Solution: picking one of the crystals that contain oxygen with a set band gap

Sought is a crystal among 10 crystals that contain oxygen whose band gap lies within 0.10 eV of 5.25 eV. Calculations use DD-RSH-CAM in VASP, one candidate after another. The crystal structures were relaxed beforehand with another method, HSE06. The mean atomic mass of each candidate is already known:

| candidate | structure | mean atomic mass (u) |
|---|---|---|
| CaSiO3 | cubic perovskite | 23.23 |
| Ba2NbGaO6 | P4/mmm | 53.33 |
| Ba2ScTaO6 | Fm-3m | 59.66 |
| Ba2TaBiO6 | C2/m | 76.06 |
| YGaO3 | cubic perovskite | 41.33 |
| Zn2SeO | P-4m2 | 56.43 |
| SrCu2O2 | I4_1/amd | 49.34 |
| ZrO2 | Pca2_1 | 41.07 |
| TaVBi2O8 | I-4m2 | 64.82 |
| SnO2 | I-42d | 50.24 |

To choose the next candidate, use the trend seen earlier for crystals that contain oxygen: those with a higher mean atomic mass mostly have a smaller band gap. The search begins with SrCu2O2, which gives 3.97 eV. Since the value is too low, the search moves to a lower mean atomic mass. The choice is ZrO2 (41.07 u), which gives 6.47 eV. Next comes YGaO3, whose mean atomic mass of 41.33 u is nearest to 45.11 u, where a straight line through the last two results reaches the target. It gives 5.23 eV. Match found. The search is complete after three runs.